At what strain along [001] under uniaxial stress does the volume per atom of Mg2ZnCdTe4 (Cm) come to 33.852 Å³ within 0.009 Å³? I determined this with MACE-MPA-0 calculations in MACE 0.3.16. The available runs cover -1.5, -1, -0.5 and 0 % and nothing in between.

At 0 % the result is 34.031 Å³. At this point the value was too high, and it is known that stretching a crystal usually gives it more volume. Following that, I tried -0.5 %, which gave 33.972 Å³. Drawing a straight line through the last two results puts the target at about -1.52 %. At -1.5 %, the nearest setting I can use, the result is 33.852 Å³. This result meets the target within the tolerance, and three runs were enough.